Here we look for a crystal with a shear modulus of 21 GPa, within 1 GPa, among 11 crystals of space group C2/m. One candidate at a time is calculated with PBE+D3(BJ) using the unnamed plane-wave code.

Earlier calculations give the volume per atom of each candidate, listed in the table below.

```
candidate    volume per atom (Å³)
CdHgCl4                    25.615
LiAsI4                     32.277
SnSeS                      24.211
InTe                       30.532
CaMg3Cl8                   23.541
GaInSe2                    24.523
HfSeS                      23.129
Hf3SnSe2S6                 22.790
HfPt3Te8                   25.882
Bi2Sb2Te3S3                28.929
MgCdI4                     34.572
```

What do earlier results for crystals of space group C2/m tell us? Mostly, a larger volume per atom goes together with a lower shear modulus, and we will let this guide the choice. To start, we calculate InTe and obtain 17 GPa. Because the result is too low, we choose Bi2Sb2Te3S3, whose volume per atom of 28.929 Å³ is smaller. Its result is 21 GPa. Here we have found the crystal we wanted, after two runs.